Using PBE in Quantum ESPRESSO 7.5, we calculate the formation energy of 11 crystals that contain tantalum one at a time until one comes to -2.703 eV/atom, within 0.100 eV/atom. The following table summarises what earlier calculations tell us about the mean nearest-neighbour distance of each candidate.

| candidate | structure | mean nearest-neighbour distance (Å) |
|---|---|---|
| LuTaO4 | I-4m2 | 2.011 |
| TaCoCuIr | Pmmm | 2.623 |
| TaAlO4 | I-4m2 | 1.948 |
| Ti2TaN3 | P-6m2 | 2.176 |
| Ta2NbC3 | P-6 | 2.168 |
| TaNiSi2 | Pmn2_1 | 2.434 |
| LaScTa2O8 | P2 | 1.992 |
| TiTaNb5N7 | I4mm | 2.169 |
| Ta2O5 | I4/mmm | 1.915 |
| Ta2CN | C2/m | 2.203 |
| Ta2Nb3P5 | R-3m | 2.523 |

Among crystals that contain tantalum, a larger mean nearest-neighbour distance has mostly gone together with a higher formation energy in earlier results. This helps us decide which candidate to try.

We start with TaCoCuIr, which gives -0.271 eV/atom.

That is too high, so next comes a crystal with a smaller mean nearest-neighbour distance: Ta2NbC3, whose mean nearest-neighbour distance is 2.168 Å. It gives -0.131 eV/atom.

The result for Ta2NbC3 moved away from the target, against the rule of thumb, so the mean nearest-neighbour distance is not all that counts. We carry on with the search. To bring the result down, we choose Ta2O5, whose mean nearest-neighbour distance is smaller at 1.915 Å. The calculation gives -2.726 eV/atom.

The value agrees with the target within the tolerance, and the search is complete after three runs.